Goal: find the share of N replaced by C at which YSc4N5 (C2/m) has a lattice parameter c of 8.012 Å (±0.002 Å). All runs used PBE in the unnamed code. Runs are only available at 0, 4, 6.67 and 10 %.

At 4 % the result is 7.995 Å. Too low. With one point the direction is unclear, so a second run at 6.67 % gives 8.006 Å. Right direction, but not far enough, so next is 10 %: 8.013 Å. That meets the target of 8.012 Å within the tolerance, so no further runs are needed. An interpolation between the runs puts exactly 8.012 Å at about 9.52 %.